**Determination of the share of Zr replaced by Hf yielding a specified mean nearest-neighbour distance for ZrN (rock salt)**

The question is at which share of Zr replaced by Hf the mean nearest-neighbour distance of ZrN (rock salt) comes to 2.2615 Å, within 0.0010 Å. It was answered by calculations with PBEsol using Quantum ESPRESSO 7.5. Runs are restricted to the settings 0, 25, 50, 75 and 100 %.

A first run was made at 25 % and gave 2.2691 Å. As the value was too high and the direction of change was not yet known, a second run was made at 50 %. It gave 2.2622 Å. With this, the target was reached to within the tolerance after two runs in total.